The task is to find the biaxial strain in the (001) plane at which the density of HfVCN (P4/mmm) reaches 9.55 g/cm³, within 0.03 g/cm³. Calculations with MACE-MPA-0 in MACE 0.3.16 answer it. Settings are fixed in advance. They are -2, -1, 0, +1 and +2 %, and runs are possible at these only.

The opening run uses -1 %. It yields 10.01 g/cm³. The value so far is too high. It is known that stretching a crystal usually lowers its density. The next setting is therefore 0 %. It gives 9.85 g/cm³. The last two runs suggest, on a straight line, a setting of about +1.9 %. The nearest available one is +2 %. At +2 %, the value is 9.53 g/cm³. That is close enough to 9.55 g/cm³. No further runs are needed.